**Selecting among crystals of three elements by refractive index**

Calculations with PBEsol in VASP are run on one candidate at a time to find which of 12 crystals of three elements has a refractive index of 2.02, within 0.03.

Earlier calculations supply the minimum direct gap of the candidates, and the table below gathers these values.

```json
[
  {"candidate": "Rb3NbO8 (I-42m)", "minimum direct gap (eV)": 2.99},
  {"candidate": "Si5GeN8 (R-3m)", "minimum direct gap (eV)": 2.33},
  {"candidate": "YAgS2 (R-3m)", "minimum direct gap (eV)": 2.01},
  {"candidate": "RbCdBr3 (P6_3/mmc)", "minimum direct gap (eV)": 2.68},
  {"candidate": "Al4SeS3 (Pm)", "minimum direct gap (eV)": 1.82},
  {"candidate": "Li8GeO6 (R-3)", "minimum direct gap (eV)": 4.24},
  {"candidate": "YScO3 (P3m1)", "minimum direct gap (eV)": 4.03},
  {"candidate": "Y2SeO2 (I4/mmm)", "minimum direct gap (eV)": 2.46},
  {"candidate": "BaIF (P4/nmm)", "minimum direct gap (eV)": 3.77},
  {"candidate": "Sr3ZnO4 (Cmmm)", "minimum direct gap (eV)": 1.89},
  {"candidate": "Ti2GeO6 (C222)", "minimum direct gap (eV)": 3.75},
  {"candidate": "SnSiO4 (Cmmm)", "minimum direct gap (eV)": 2.07}
]
```

Earlier results for crystals of three elements show that those with a larger minimum direct gap mostly have a lower refractive index, and this guided the choice of candidates.

Calculating Li8GeO6 first yields a refractive index of 1.82. Since the value lies below the target, the search moves to a smaller minimum direct gap and takes Ti2GeO6 (3.75 eV), which yields 1.80. Contrary to the rule of thumb, Ti2GeO6 took the value further from the target. The minimum direct gap evidently does not decide the outcome by itself, and the search goes on. To bring the value up, the search turns to Rb3NbO8, which has a smaller minimum direct gap of 2.99 eV. Its result is 1.69. The result for Rb3NbO8 moved away from the target, against the rule of thumb, which shows that the minimum direct gap is not all that matters. The search continues from here. Being below the target, this calls for a smaller minimum direct gap. The next candidate is therefore SnSiO4, whose minimum direct gap of 2.07 eV leads to 2.02. With this the search ended, since this crystal meets the target of 2.02, after four runs in total.